The biaxial strain in the (100) plane at which Ta2O5 (Cmmm) reaches a target volume per atom

At which biaxial strain in the (100) plane does the volume per atom of Ta2O5 (Cmmm) reach 14.07 Å³, within 0.04 Å³? RPBE calculations in SIESTA answer this. Runs are possible at -2, -1, 0, +1 and +2 %, and at no other setting.

We begin with 0 %. The result is 14.25 Å³.

The current result is too high. We use the fact that stretching a crystal usually gives it more volume and choose −1 % as the next setting. This run gives 14.07 Å³. That is close enough to the target 14.07 Å³, and the search ends. It takes two runs in total.